### Selection of crystals of space group R-3m that contain fluorine by density

The aim was to find which of 12 crystals of space group R-3m that contain fluorine had a density of 4.46 g/cm³, within 0.10 g/cm³. The density was calculated for one candidate at a time with r2SCAN in VASP 6.6.1. The following table lists the mean atomic mass of each candidate, which was known before any calculation.

```
candidate    mean atomic mass (u)
LiHF2                       11.49
Cs4MnNi3F12                 49.53
ScHgF4                      53.59
CuPF4                       28.42
BaSiF6                      34.93
NaScF4                      23.99
BaGeF6                      40.49
SrPbF4                      61.80
NaInF2                      43.95
AgHF2                       36.72
RbBiF4                      61.74
NaSbF4                      36.79
```

Candidates were chosen using a trend seen in earlier results for crystals of space group R-3m that contain fluorine, where a higher mean atomic mass mostly came with a higher density.

LiHF2 was taken as the first candidate. Its density was 2.33 g/cm³. Since the value was too low, BaGeF6 was calculated next, as its mean atomic mass of 40.49 u was higher. The result was 4.88 g/cm³. The straight line through the two latest results met the target at a mean atomic mass of about 35.71 u, and BaSiF6, at 34.93 u, was the nearest candidate left. It gave 4.46 g/cm³. This was the crystal that had been looked for, and the search ended after three runs.